Among 12 crystals of space group P3m1, the aim is to find a crystal with a Drude plasma energy of 7.154 eV, within 0.100 eV. Each candidate is calculated in turn, using PBEsol in VASP 6.6.1. As a starting point, the workflow draws on earlier calculations of the Fermi velocity, listed here for every candidate.

```json
[
  {"candidate": "ZrWC", "mean Fermi velocity (×10⁵ m/s)": 2.092},
  {"candidate": "Al2CuIr", "mean Fermi velocity (×10⁵ m/s)": 6.488},
  {"candidate": "NbAlPC", "mean Fermi velocity (×10⁵ m/s)": 5.348},
  {"candidate": "InAgAuSn", "mean Fermi velocity (×10⁵ m/s)": 10.584},
  {"candidate": "CoCu", "mean Fermi velocity (×10⁵ m/s)": 4.286},
  {"candidate": "AlRh", "mean Fermi velocity (×10⁵ m/s)": 4.639},
  {"candidate": "NiRh2Ru", "mean Fermi velocity (×10⁵ m/s)": 3.094},
  {"candidate": "HfMoN", "mean Fermi velocity (×10⁵ m/s)": 5.847},
  {"candidate": "AuPdSnBi", "mean Fermi velocity (×10⁵ m/s)": 9.138},
  {"candidate": "AlCuAg2", "mean Fermi velocity (×10⁵ m/s)": 8.631},
  {"candidate": "FeNiMo", "mean Fermi velocity (×10⁵ m/s)": 3.061},
  {"candidate": "CuRh", "mean Fermi velocity (×10⁵ m/s)": 3.421}
]
```

Earlier results for crystals of space group P3m1 indicate that a higher Fermi velocity mostly goes with a higher Drude plasma energy, and the workflow uses this to choose among the candidates.

The first candidate is AlRh, whose Drude plasma energy comes out as 5.929 eV.

With the last result too low, Al2CuIr is chosen next for its higher Fermi velocity of 6.488 ×10⁵ m/s. Its calculation gives 6.639 eV.

Drawing a straight line through the two most recent results places the target near a Fermi velocity of 7.829 ×10⁵ m/s. The nearest remaining crystal is AlCuAg2, at 8.631 ×10⁵ m/s, which yields 7.186 eV.

With this value the crystal meets the requirement, and no further candidates need to be calculated.